The question addressed here is which of 12 crystals of three elements reaches a maximum atomic spin moment of 1.5 μB, allowing a deviation of 0.3 μB. Candidates were calculated singly with PBE+U in VASP.

The table below gives, for each candidate, the volume per atom obtained in earlier calculations.

| candidate | volume per atom (Å³) |
|---|---|
| VOF (P2_1) | 11.6 |
| KV2O5 (Pmmn) | 15.5 |
| K2MnF6 (P6_3mc) | 15.6 |
| Ni2SeO6 (P4_2/mnm) | 10.1 |
| GdCr6Ga6 (Immm) | 14.9 |
| NbCoO4 (C2/m) | 12.2 |
| GdPdPb2 (Cmcm) | 26.3 |
| Li12EuMg16 (I-43m) | 21.9 |
| Gd3Mn2C6 (P6_3/m) | 13.2 |
| Sr4V3O10 (C2/m) | 12.8 |
| Ta2NiO6 (P4_2/mnm) | 11.7 |
| Gd3SiGe (Cmmm) | 25.0 |

Among crystals of three elements, a larger volume per atom has in earlier results mostly gone together with a larger maximum atomic spin moment, and the search makes use of this. The first candidate is Gd3Mn2C6, whose maximum atomic spin moment comes out as 6.9 μB. The next candidate is VOF, selected for its smaller volume per atom of 11.6 Å³, since the previous value was too high. Its result is 2.0 μB. To lower the result, a candidate with a smaller volume per atom is needed. Ni2SeO6, at 10.1 Å³, gives 1.6 μB. This is the crystal that was looked for, and the search concludes after three runs.